The task is to find, among 8 crystals that contain chromium, one with a maximum atomic spin moment of 2.0 μB, give or take 0.1 μB. Each candidate is calculated in turn with RPBE in VASP. The geometries used here were relaxed in advance with PBEsol.

The following table shows the density of states near the Fermi level of each candidate. These values come from earlier calculations.

```json
[
  {"candidate": "NbCrSe2", "structure": "P-6m2", "DOS within 0.2 eV of the Fermi level (states/eV per atom)": 0.381},
  {"candidate": "CrAl8Mo", "structure": "C2/m", "DOS within 0.2 eV of the Fermi level (states/eV per atom)": 0.382},
  {"candidate": "HfTiCrN3", "structure": "I4mm", "DOS within 0.2 eV of the Fermi level (states/eV per atom)": 0.372},
  {"candidate": "CrFe2", "structure": "P-3m1", "DOS within 0.2 eV of the Fermi level (states/eV per atom)": 0.984},
  {"candidate": "Ta2CrC3", "structure": "Immm", "DOS within 0.2 eV of the Fermi level (states/eV per atom)": 0.299},
  {"candidate": "CrGaF5", "structure": "Immm", "DOS within 0.2 eV of the Fermi level (states/eV per atom)": 0.149},
  {"candidate": "CrAlF5", "structure": "Immm", "DOS within 0.2 eV of the Fermi level (states/eV per atom)": 0.126},
  {"candidate": "CrInF5", "structure": "Immm", "DOS within 0.2 eV of the Fermi level (states/eV per atom)": 0.114}
]
```

For crystals that contain chromium, the density of states near the Fermi level and the maximum atomic spin moment tend to move in opposite directions. Earlier results show that a higher density of states near the Fermi level mostly means a smaller maximum atomic spin moment. The search follows that hint.

Starting with NbCrSe2, we get 3.7 μB.

The result is too high. The next pick is CrFe2, with a higher density of states near the Fermi level of 0.984 states/eV per atom. It returns 2.0 μB.

It lies within the tolerance, so this is the crystal that was sought. The search took two runs.